For Ga3AlN4 (Pm), the biaxial strain in the (001) plane required for a volume per atom of 11.30 Å³ within 0.02 Å³ is located by successive SevenNet-l3i5 runs in SevenNet. Calculations are available only at the following settings: -3, -2, -1 and 0 %.

An initial run at 0 % gives 11.45 Å³.

It is known that stretching a crystal usually gives it more volume. As the value so far is too high, the search moves to -2 %, which gives 11.15 Å³.

From a straight line through the last two runs, the target lies at about -1.0 %. The run at -1 %, the closest available setting, gives 11.30 Å³.

This meets the target of 11.30 Å³ within tolerance, and the search stops.